For Au2WS4 (P-42m), the transverse strain should come to 0.970 %, within 0.100 %. Calculations with PET-OMat-S+D3(BJ) in UPET 0.3.1 determine the strain along [110] under uniaxial stress needed. Calculations are available only at the following settings: -3, -1.5, +1.5 and +3 %.

Starting at +3 %, the run gives -1.151 %. So far the result is too low. It is known that a crystal that is stretched in one direction usually shrinks across it. The search therefore continues with +1.5 % and obtains -0.594 %. The last two runs, joined by a straight line, point to about -2.7 %. The run at -3 %, the nearest setting, gives 0.979 %. With this value inside the tolerance, no further runs are needed.